Using Elk 10.4.9 and PBE, a series of runs was performed on HfN (rock salt) to locate the biaxial strain in the (110) plane at which its Fermi velocity equals 11.075 ×10⁵ m/s within 0.010 ×10⁵ m/s. The geometries were taken from an earlier relaxation performed with PBEsol. Only the following settings can be computed: -3.6, -2.4, -1.2 and 0 %.

A first calculation at −3.6 % gives a value of 11.269 ×10⁵ m/s. With the first run at the outermost setting and its value too high, only settings on the opposite side are left to consider. The next run, at −2.4 %, gives 11.073 ×10⁵ m/s. As this lies within the tolerance around the target value, 11.075 ×10⁵ m/s, the search stops here after two runs. If the results are interpolated, the exact value of 11.075 ×10⁵ m/s is expected at about −2.41 %.